AgCl (rock salt): setting the ionisation energy through the choice of thickness of a film with (001) faces

I searched for the thickness of a film with (001) faces that gives AgCl (rock salt) an ionisation energy of 6.07 eV, accepting a deviation of 0.02 eV. All runs used LDA with GPAW. These values refer to structures relaxed beforehand with r2SCAN. Please keep in mind that only 5.5, 11.1, 16.6 and 22.2 Å can be computed. Intermediate settings are not accessible.

At 16.6 Å, the calculation gives 5.75 eV. Too low, but with only one run the direction is unknown. A run at 11.1 Å gave 5.82 eV. That moved toward the target without reaching it. Continuing in the same direction to 5.5 Å gave 6.06 eV. This lies within the tolerance, so the search ends here.

The full set of runs, in the order in which they were carried out, is given below.

| thickness (Å) | ionisation energy (eV) |
|---|---|
| 16.6 | 5.75 |
| 11.1 | 5.82 |
| 5.5 | 6.06 |